### Selecting one of the crystals that contain rhodium by its band gap

Which of 10 crystals that contain rhodium has a band gap of 1.6 eV, within 0.1 eV? To answer this, I calculated the band gap of one candidate after another with HSE06@PBE in GPAW. The crystal structures had been relaxed with PBEsol before these calculations.

The following table lists the mean atomic mass of each candidate, which was known before the search.

```
candidate   structure  mean atomic mass (u)
Cs4AgRhC4       P-3m1                  79.0
Na2LiRh3O6       C2/m                  38.1
K2NaRhF6        Fm-3m                  31.8
NaLi2Rh3O6       C2/m                  36.8
Ta2AlRhO8        Imm2                  51.6
Rb2LiRhBr6      P-3m1                  76.0
Cs4AuRhC4       P-3m1                  88.0
NaRhO2           R-3m                  39.5
Rb2LiRhCl6      P-3m1                  49.3
Rb2LiRhF6       P-3m1                  39.5
```

I picked the next candidate using a trend seen in earlier results for crystals that contain rhodium, where those with a higher mean atomic mass mostly have a smaller band gap.

Starting with K2NaRhF6, I obtain 4.4 eV.

Because this is too high, I picked Cs4AgRhC4 next, with a higher mean atomic mass (79.0 u). The calculation yields 1.6 eV.

This crystal is therefore the one I was looking for.